At what biaxial strain in its plane does In2TeSe (single layer) attain a minimum direct gap of 2.01 eV, to within 0.01 eV? Calculations with HSE06 in VASP are used to answer this. The calculations were performed on structures that had been relaxed with r2SCAN beforehand. Calculations are available only at the following settings: -1, 0, +1 and +2 %.

A first calculation is made at 0 % and returns 2.06 eV.

As the result exceeds the target and its dependence on the setting is not yet known, a second point is taken at -1 %, which gives 2.11 eV.

The last two results, joined by a straight line, point to about +1.0 %. Calculation at the nearest available setting, +1 %, returns 2.01 eV.

With this result inside the tolerance, the search is complete after three runs.